Which pressure gives CaO (rock salt) a heat capacity at 300 K of 20.8 J/(K·mol of atoms), within 0.1 J/(K·mol of atoms), is determined here by calculations with PET-OMAD-S in UPET 0.3.1. Runs could be performed at 0, 4, 8, 12 and 16 GPa and at no other settings.

The search begins at 0 GPa, which gives 21.6 J/(K·mol of atoms). With the first run placed at the extreme end of the range and its result too high, the search could only move in one direction. 4 GPa was therefore tried next, giving 21.2 J/(K·mol of atoms). Drawing a straight line through the last two results puts the target near 8.0 GPa, so the next run is at 8 GPa, the closest setting available. It gives 20.8 J/(K·mol of atoms). The result falls within the tolerance, which concluded the search.